This record follows a search for the biaxial strain in the (010) plane that brings the volume per atom of ZrHfTi2N2 (P2_1) to 13.923 Å³, within 0.020 Å³. All runs used PBE in VASP. Calculations are available only at the following settings: -3.6, -2.4, -1.2 and 0 %.

At 0 %, the first run gives 14.151 Å³. The value so far is too high. Since stretching a crystal usually gives it more volume, the next run moves to −2.4 %, which gives 13.914 Å³. This is within the tolerance, so the search stops here.